Here 11 crystals of three elements are screened for a maximum zone-centre phonon frequency without LO shift of 115 cm⁻¹, within 20 cm⁻¹. The maximum zone-centre phonon frequency without LO shift of each candidate is computed separately with MACE-MPA-0 in MACE.

The volume per atom of each candidate is known from earlier calculations. The following table lists these values.

```
candidate         volume per atom (Å³)
Sr2CaSe3 (P-3m1)                29.679
GaIn3P4 (Cmmm)                  20.060
BaTiO3 (P4mm)                   13.436
HfMo5N6 (P-31m)                 10.348
LaAuPb (P6_3mc)                 27.583
Ta2NbP3 (Pmc2_1)                15.991
Mg4ZnO5 (Immm)                   9.749
TaAlN2 (P-6)                    10.715
AlGaO3 (R-3c)                    9.480
LuGa3O6 (R3)                    10.839
NiCuS2 (P-6m2)                  16.196
```

Earlier results for crystals of three elements show that those with a larger volume per atom mostly have a lower maximum zone-centre phonon frequency without LO shift. This guides the choice of candidates.

The search starts with GaIn3P4, which gives 266 cm⁻¹.

The result is above the target. The next candidate, LaAuPb, has a larger volume per atom of 27.583 Å³ and gives 120 cm⁻¹.

The target is reached with LaAuPb, which gives 120 cm⁻¹, after two runs.